# Search for the biaxial strain in its plane at which Sc2GeTe2S2 (single layer) reaches a target mean nearest-neighbour distance

For Sc2GeTe2S2 (single layer), the biaxial strain in its plane is varied until the mean nearest-neighbour distance is 2.6490 Å within 0.0020 Å. All runs use PBEsol in VASP. The available settings are limited to -1, 0, +1 and +2 %.

The first run, at +1 %, gives 2.6547 Å. So far the result is too high, and because stretching a crystal usually moves its atoms apart, the search moves to 0 %: 2.6450 Å. The search ends without a match. The results for 0 % and +1 %, which are neighbours, bracket 2.6490 Å, yet both fall outside the tolerance. The closest is 0 % at 2.6450 Å, and linear interpolation puts the target near +0.4 %.